**Crystals that contain tin screened for a prescribed minimum direct gap**

This section describes a search among 15 crystals that contain tin for a minimum direct gap of 2.542 eV, with a tolerance of 0.090 eV. Calculations are performed with LDA in CP2K, one candidate at a time. Relaxed structures from PBE served as input for the calculations reported here. For all candidates, the mean atomic mass is available in advance, as listed below.

```
candidate          mean atomic mass (u)
GeSnO4 (P-42_1m)                  42.56
Si7SnC8 (P3m1)                    25.71
MgSn2O3 (P2_1/m)                  51.62
Si2SnCO8 (C2)                     26.24
Zn2SnO4 (spinel)                  44.78
ZnSnO3 (R32)                      46.42
Mg2SiSnN4 (I-4)                   31.43
GeSn2Te2Se (Cm)                  107.37
Cd2GeSnO6 (R3)                    51.22
Mg2SnS4 (Pnma)                    42.22
Mg4SnO5 (R-3m)                    29.59
ZnCdSn2O4 (Pm)                    59.90
K2SnPbICl5 (Pmmm)                 70.83
Si2GeSnO8 (C2)                    31.29
TiSnPb2O6 (Amm2)                  67.70
```

Earlier results for crystals that contain tin show that those with a higher mean atomic mass mostly have a smaller minimum direct gap. This is used to guide the choice of candidates.

The search starts with Mg4SnO5, which gives 1.347 eV. A lower mean atomic mass is sought in the next candidate because the last result lies below the target. This leads to Si7SnC8, with 25.71 u, which gives 2.595 eV. This crystal is therefore accepted as the one looked for, and the search is concluded.